Here we look for the thickness of a film with (111) faces at which the electron affinity of Mg2Ge (antifluorite) equals 2.87 eV, within 0.01 eV, based on PBEsol calculations in GPAW. Runs are available only at the following settings: 7.3, 11, 14.7 and 18.4 Å.

The first calculation is done at 14.7 Å and comes out at 2.94 eV. Since the result lies above the target and one run says nothing about the trend, a second run is made at 7.3 Å. It yields 2.76 eV.

The results at 7.3 Å and 14.7 Å bracket the target. A run at 11 Å, in between, gives 2.87 eV. That is within the tolerance of the target, so the search ends after three runs in total.

The following table gathers every run described so far, listed in the order they were done.

| thickness (Å) | electron affinity (eV) |
|---|---|
| 14.7 | 2.94 |
| 7.3 | 2.76 |
| 11 | 2.87 |